At which strain along [100] under uniaxial stress does the uniaxial stress of Al2Ga3InSb6 (Cm) reach -0.3 GPa, within 0.1 GPa? Calculations with PET-OMat-S in UPET are used to answer this question. Calculations are available only at the following settings: -1.6, -0.8, +0.8 and +1.6 %.

The search begins at -1.6 %, where the result is -0.6 GPa. It is well established that more stretching needs more tensile stress. As the current result was too low, the setting -0.8 % was the sensible next choice, and it returned -0.3 GPa. The value is acceptably close to -0.3 GPa, and no further runs are required.